Control of effective hole mass in PbZrO3 (P4mm) by biaxial strain in the (001) plane

The aim is to find the biaxial strain in the (001) plane at which PbZrO3 (P4mm) has an effective hole mass of 0.54 mₑ, within 0.01 mₑ. The effective hole mass is calculated with r2SCAN+rVV10 in VASP. Before these calculations, all structures had been relaxed with PBEsol. Calculations are available only at -2, -1, 0, +1 and +2 %.

A first calculation at 0 % gives 0.58 mₑ.

The result is too high. With only one point the direction is unknown, so the next run is at -2 %, giving 0.54 mₑ. This run is within the tolerance, and the search concludes after two runs.